This study searches among 14 crystals of four elements for one with a density of 6.37 g/cm³, to within 0.30 g/cm³, calculating candidates one by one with PBEsol in VASP.

The table below gives the known mean atomic mass of every candidate.

| candidate | structure | mean atomic mass (u) |
|---|---|---|
| In8SiGeO16 | P-1 | 49.05 |
| CaMg7O2F12 | Pm | 21.37 |
| Zn5Te2Se2S | R3m | 77.21 |
| Zn3Pd3GeSn | Pm | 88.34 |
| PdPtSnSb | P3m1 | 135.49 |
| Na2MgSeS | I2_12_12_1 | 36.26 |
| HfNbSiC | R3m | 77.87 |
| YSc3In4N8 | P3m1 | 49.69 |
| AlGa4In3Sb8 | Pm | 101.53 |
| ZrVMoN3 | I4mm | 46.69 |
| AgSbSeS | R3m | 85.17 |
| SrHfSb2S2 | P4mm | 95.62 |
| MoTeN3F3 | Cm | 40.32 |
| MgZnCd3Te5 | Cm | 106.49 |

In earlier results for crystals of four elements, candidates with a higher mean atomic mass have mostly had a higher density. This is used here to narrow the choice.

The search starts with MoTeN3F3. Its calculated density is 3.03 g/cm³.

As the result falls short of the target, we turn to a crystal with a higher mean atomic mass, namely AgSbSeS (85.17 u), which yields 6.57 g/cm³.

The result falls within the tolerance, so this crystal is the one sought, found after two runs.